For Ta5VN6 (P-6) we are looking for the share of Ta replaced by Nb that gives a transverse speed of sound of 2.9 km/s, with a tolerance of 0.1 km/s. The calculations use MACE-MPA-0 in MACE 0.3.16. The list of possible settings is short: 20, 60, 80 and 100 %. Nothing outside that list can be run.

At 20 %, our first calculation comes out at 2.6 km/s. Since the first run sat at one end of the range and its value was already too low, there is only one direction left to go. So we move to 80 %, which gives 3.1 km/s.

If we draw a straight line through the last two points, it hits the target near 56 %. So we run at 60 %, the closest available setting, and get 2.9 km/s. That falls within the tolerance, so we are done.